### Among films that contain phosphorus, one with the right ionisation energy

Among 13 films that contain phosphorus, we look for one whose ionisation energy is 2.251 eV, give or take 0.100 eV, using LDA in GPAW to calculate one candidate after another.

Earlier calculations supply one number per candidate, the band gap:

| candidate | crystal structure | film | band gap (eV) |
|---|---|---|---|
| K3P(0001) | P6_3/mmc | 9.7 Å | 0.30 |
| Al4As3P(10-10) | – | 14 Å, P at the surface | 1.50 |
| B3PN2(100) | Imm2 | 5.5 Å | 1.52 |
| BP(11-20) | wurtzite | 6.3 Å | 1.23 |
| In5Sb3P2(110) | – | 11 Å, P at the surface | 0.31 |
| In3As2P(010) | Imm2 | 19.0 Å | 0.50 |
| GaIn2AsP2(010) | Imm2 | 18.3 Å | 0.81 |
| InP(110) | – | 12 Å, P at the surface | 1.03 |
| AlP(11-20) | wurtzite | 5.8 Å | 1.23 |
| Ga3AsP2(010) | Imm2 | 17.5 Å | 0.79 |
| BaCuP(11-20) | P6_3/mmc | 4.1 Å | 0.74 |
| GaAlP2(100) | Pmn2_1 | 3.8 Å | 2.01 |
| Ga2AsP(11-20) | R3m | 7.8 Å | 0.99 |

A pattern from earlier results for films that contain phosphorus helps here: those whose band gap is larger mostly have an ionisation energy that is higher.

Calculated first, GaIn2AsP2(010) yields an ionisation energy of 5.096 eV. The value is above the target, so the next choice is K3P(0001), with a smaller band gap of 0.30 eV, and it gives 2.286 eV. That is close enough to the target to end the search, after two runs, with this crystal.